This memo tracks a search: for NaMgHBr2 (Pmmm), what pressure brings the lattice parameter a to 3.677 Å within 0.003 Å? Each run uses PBEsol in Quantum ESPRESSO. The choice is restricted to the settings we can actually run, which are 0, 0.5, 1, 1.5 and 2 GPa.

Our first run is at 0 GPa. It comes out at 3.712 Å. So far the result is too high. We know that pressure usually shortens the lattice parameters, so that points to 1 GPa as the next setting. It gives 3.676 Å. The search ends here, since this is within the tolerance. Total: two runs. Interpolated between runs, the setting for exactly 3.677 Å comes to about 0.972 GPa.